The question is at which pressure the lattice parameter a of Al3Ga5As8 (Cm) reaches 26.7653 Å, within 0.0400 Å. Calculations with LDA in CP2K answer it. The set of accessible settings is limited to 0, 2, 4 and 8 GPa.

A first run at 0 GPa gives 27.0141 Å. The current value is too high. It is known that pressure usually shortens the lattice parameters. The next setting is chosen on that basis. The run uses 4 GPa. It gives 26.5953 Å. By a straight line through the last two points, the target lies near 2.4 GPa. 2 GPa is the nearest setting available. It yields 26.7925 Å. This matches the target of 26.7653 Å closely enough. The search ends.